### Crystals of two elements screened by density

Among 8 crystals of two elements, one with a density of 3.6 g/cm³, within 0.2 g/cm³, was sought. Each candidate was calculated in turn with PBE in VASP.

The following table lists the mean atomic mass of each candidate, which was known before any calculation.

| candidate | structure | mean atomic mass (u) |
|---|---|---|
| Li5Cl3 | P4/mmm | 17.63 |
| Ti3Ge2 | Pm-3m | 57.77 |
| MgH2 | Cmc2_1 | 8.77 |
| TiTa7 | Cmmm | 164.31 |
| BiS | rock salt | 120.52 |
| Nb3C5 | Pm-3m | 42.35 |
| B3C2 | Cmmm | 11.29 |
| GaB2 | Immm | 30.45 |

In earlier results for crystals of two elements, those with a higher mean atomic mass mostly also had a higher density, and this trend guided the search. Li5Cl3 was taken as the first candidate. Its density was 1.5 g/cm³. The result was below the target, and the next candidate was chosen with a higher mean atomic mass. This was Nb3C5 (42.35 u), which gave 6.5 g/cm³. From the last two results, a straight line pointed to a mean atomic mass of about 28.01 u. The remaining crystal closest to this was GaB2, with 30.45 u. Its result was 4.3 g/cm³. No crystal was found. Over three runs, the computed values, together with the search rule, narrowed the expected mean atomic mass to the range from 17.63 u to 30.45 u. No untried candidate lay in this range. The closest computed value was 4.3 g/cm³, for GaB2.